This memo describes a search among 8 crystals that contain indium for one with a mean nearest-neighbour distance of 3.23 Å, within 0.05 Å. Candidates are calculated one by one with r2SCAN in the unnamed plane-wave code. Each candidate is listed below together with its known mean atomic mass.

| candidate | mean atomic mass (u) |
|---|---|
| ZnIn3Se3S (Pm-3m) | 84.9 |
| Y4In3Cu (Im-3m) | 95.5 |
| In3AsP2 (P4mm) | 80.2 |
| InSbAsN (P3m1) | 81.4 |
| InSn (Cmme) | 116.8 |
| In3Cu2 (C2/m) | 94.3 |
| GaInO3 (P6_3/mmc) | 46.5 |
| InCu3O2 (Cmme) | 56.2 |

Among crystals that contain indium, a higher mean atomic mass has in earlier results mostly gone with a larger mean nearest-neighbour distance. The choice of candidates is guided accordingly.

1. The initial candidate is ZnIn3Se3S, which gives 2.84 Å.
2. The result lies below the target, so Y4In3Cu is taken next because of its higher mean atomic mass of 95.5 u. It gives 3.21 Å.

This is the crystal in question, and no further candidates are examined.